Finding a suitable Young's modulus among crystals of space group R-3m

The question addressed here is which of 16 crystals of space group R-3m reaches a Young's modulus of 74.05 GPa, allowing a deviation of 10.00 GPa. Candidates were calculated singly with MACE-MPA-0 in MACE.

For each candidate, the volume per atom has already been calculated. These values are collected below.

| candidate | volume per atom (Å³) |
|---|---|
| AlAuS2 | 19.9 |
| MnCdSe2 | 22.2 |
| LaZnPO | 18.6 |
| In4C3 | 17.3 |
| ScAl3Cd2O8 | 11.4 |
| TiV2C2 | 10.7 |
| Al2PN | 11.8 |
| Sc4InN5 | 11.8 |
| LiSbTe2 | 28.7 |
| Zr2Hf2GeO10 | 10.8 |
| FeCoSi4 | 13.0 |
| Zn2GaIn3O8 | 12.6 |
| InAuS2 | 24.8 |
| Hf5Al2C3 | 15.8 |
| CdPbTe2 | 31.9 |
| Zn2AlGa3O8 | 10.6 |

In earlier results for crystals of space group R-3m, crystals with a larger volume per atom have mostly shown a lower Young's modulus. This observation is used to choose among the candidates.

The value obtained for LiSbTe2, the starting candidate, is 42.62 GPa.

The next candidate is MnCdSe2, selected for its smaller volume per atom of 22.2 Å³, since the previous value was too low. Its result is 67.97 GPa.

This is the crystal that was looked for, and the search concludes after two runs.